Identification of a crystal with a given elastic constant C33 among crystals of space group P-3m1

Calculations with MACE-MPA-0+D3(BJ) in MACE 0.3.16 are made, one candidate after another, to find which of 8 crystals of space group P-3m1 reaches an elastic constant C33 of 156.5 GPa within 5.0 GPa.

Earlier calculations provide the volume per atom for every candidate. These values are given in the following table.

```
candidate    volume per atom (Å³)
LaIn2PO6                    14.37
Cs2ScCoBr6                  31.96
ZrHf4Se10                   24.03
Mg2Ga2Te2S3                 23.75
CaMg2Bi2                    29.24
CaMg2Sb2                    27.54
CaMg2As2                    22.71
AlGaCu2O4                   10.59
```

Within crystals of space group P-3m1, earlier calculations show that a lower elastic constant C33 mostly accompanies a larger volume per atom. Candidates are chosen with this in mind.

The first calculation concerns Mg2Ga2Te2S3, and the result is 56.5 GPa. The value lies below the target. The search therefore turns to LaIn2PO6, whose volume per atom of 14.37 Å³ is smaller, and obtains 156.9 GPa. This value agrees with the target of 156.5 GPa within the tolerance, so this crystal is the one sought.